We want the strain along [100] under uniaxial stress at which RbTlBi2O4 (C2) has an effective hole mass of 1.95 mₑ, within 0.01 mₑ. To find it, runs are made with PBE+D3(BJ) in Quantum ESPRESSO. The geometries were not relaxed with the method used here but beforehand with PBE. Only the settings -2, -1, 0, +1 and +2 % are available for calculation.

A first calculation at 0 % yields 2.00 mₑ.

The result exceeds the target, but it does not tell us which way to go. A second run at −2 % gives 2.14 mₑ.

Drawing a straight line through the last two results, we expect the target at about +0.7 %. The nearest setting we can use is +1 %. It gives 1.95 mₑ.

Since this is close enough to 1.95 mₑ, the search ends at this point.